## Matching a target formation energy within a set of crystals of space group C2/m

Among 12 crystals of space group C2/m, we look for one with a formation energy of -0.472 eV/atom within 0.080 eV/atom, calculating the formation energy with LDA in SIESTA for one candidate at a time. The table below collects the mean nearest-neighbour distance of every candidate from earlier calculations.

| candidate | mean nearest-neighbour distance (Å) |
|---|---|
| Sc2Sn2O7 | 1.9722 |
| MgHgTe10 | 2.8520 |
| Pb4Te3Se | 3.1149 |
| Sc2InN3 | 2.2146 |
| ZrSnS4 | 2.5457 |
| Sn4Te3Se | 3.0471 |
| Al2InN3 | 2.0668 |
| NbSn2Se6 | 2.6389 |
| Zr5SiN6 | 2.1121 |
| MgZn6O7 | 2.0979 |
| Zn2GeSnO6 | 1.9082 |
| Ge4Te3Se | 2.8700 |

Earlier results establish a rule that holds for crystals of space group C2/m: the mean nearest-neighbour distance and the formation energy mostly rise together. This rule steers the search.

1. For the first candidate, Sc2Sn2O7, the calculation yields -2.670 eV/atom.
2. The value falls short of the target, so we move to Pb4Te3Se, whose mean nearest-neighbour distance of 3.1149 Å is larger. It gives -0.436 eV/atom.

The value lies within the tolerance, so this is the crystal in question and no further candidates need checking.